Finding the pressure that gives La2ScAlO6 (P4/mmm) a target lattice parameter a

We run VASP 6.6.1 with PBE at several values of the pressure until the lattice parameter a of La2ScAlO6 (P4/mmm) lies within 0.003 Å of 3.918 Å. Runs are possible only at 0, 2, 4 and 8 GPa, and the search therefore stays within this set.

At 0 GPa, the first calculation yields 3.974 Å. The current value is too high. Since pressure usually shortens the lattice parameters, the search moves to 2 GPa, which gives 3.958 Å. A straight line through the last two runs reaches the target at about 7.0 GPa. The nearest available setting is 8 GPa, and it gives 3.917 Å. This is close enough to the target of 3.918 Å, and the protocol ends after three runs.

All runs from this protocol appear below, in the order we carry them out.

```json
[
  {"pressure (GPa)": 0, "a (Å)": 3.974},
  {"pressure (GPa)": 2, "a (Å)": 3.958},
  {"pressure (GPa)": 8, "a (Å)": 3.917}
]
```